The task is to find the strain along [100] under uniaxial stress that gives WMoN2 (Pmm2) a density of 12.70 g/cm³. The result may differ from the target by 0.01 g/cm³. Each run uses r2SCAN in GPAW. Calculations are available only at -1.5, -0.75, 0, +0.75 and +1.5 %.

The search starts at −0.75 %. The result is 12.65 g/cm³.
At this point the value is too low. The relevant fact is that stretching a crystal usually lowers its density. This points to −1.5 % as the next setting. The run gives 12.70 g/cm³.
The result falls inside the tolerance. The search is complete.